## Finding a crystal with a given elastic constant C33 among crystals of space group R3m

Which of 14 crystals of space group R3m has an elastic constant C33 of 264.6 GPa, within 10.0 GPa? The elastic constant C33 is calculated for one candidate at a time, with PET-OMat-S in UPET 0.3.1. Each candidate has a known mean nearest-neighbour distance from earlier calculations. See the table.

\begin{tabular}{lr}
\hline
candidate & mean nearest-neighbour distance (Å) \\
\hline
Mn2CdPdSb2 & 2.71 \\
Ga3In4AsN6 & 2.10 \\
KScTeS & 2.87 \\
TaSi4C5 & 1.92 \\
Ga6InSb4As3 & 2.59 \\
Mg4SnTeSe4 & 2.81 \\
Si5Sn3 & 2.52 \\
Y4CdAs4S & 2.72 \\
TiAl3Ni3Mo & 2.49 \\
HfSi3Ge2C2 & 2.14 \\
Li3Nb2Ir3B & 2.18 \\
Co3Ni3Ru & 2.48 \\
Ga5Sb3AsP & 2.54 \\
Si5GeC4 & 1.95 \\
\hline
\end{tabular}

The rule for crystals of space group R3m is simple. A larger mean nearest-neighbour distance mostly comes with a lower elastic constant C33. So mean nearest-neighbour distance guides the search.

The calculation for Ga6InSb4As3 comes first. It gives an elastic constant C33 of 98.6 GPa.

Too low. Next is Li3Nb2Ir3B, whose mean nearest-neighbour distance is smaller (2.18 Å). The result is 267.6 GPa.

This crystal fits. The search stops here.